**Identification of a crystal with a target longitudinal speed of sound among crystals of space group Pm-3m**

Which of the 8 crystals of space group Pm-3m has a longitudinal speed of sound of 6.4 km/s? A result within 0.2 km/s is accepted, and the longitudinal speed of sound is obtained for each candidate separately from PBEsol calculations in the unnamed code.

Earlier calculations give the volume per atom of the candidates, which is tabulated below.

```
candidate,volume per atom (Å³)
Ti3CrN4,9.1
Hf3VN4,10.9
Ba3InO,31.8
Lu4SeS3,19.4
Ti4C3N,9.7
Y3InN,21.6
TiCr3N4,8.7
Al4SbAs3,19.4
```

Earlier results for crystals of space group Pm-3m show that those with a larger volume per atom mostly have a lower longitudinal speed of sound. This is used to guide the choice of the next candidate.

1. A first calculation is made for Y3InN, giving 5.6 km/s.
2. Since the result falls short of the target, the next candidate should have a smaller volume per atom. Al4SbAs3 is chosen (19.4 Å³), and 4.7 km/s is obtained.
3. Against expectation, Al4SbAs3 has taken the search further from the target. Thus the volume per atom alone does not decide the outcome, and further candidates must be tried. Since the result falls short of the target, the next candidate should have a smaller volume per atom. Hf3VN4 is chosen (10.9 Å³), and 6.3 km/s is obtained.

The crystal sought has thus been found, after three runs.